For BiSbTeSe2 (R3m), at which biaxial strain in the (0001) plane does the volume per atom come to 29.936 Å³ within 0.040 Å³? This is settled by r2SCAN+D3(BJ) calculations in VASP. We can run at -1.5, -0.75, 0, +0.75 and +1.5 % and at no other settings.

At +1.5 % the calculation returns 30.133 Å³. +0.75 % was chosen next because stretching a crystal usually gives it more volume and the last value was too high. It comes out at 29.947 Å³. That is near enough to 29.936 Å³. Search finished after two runs.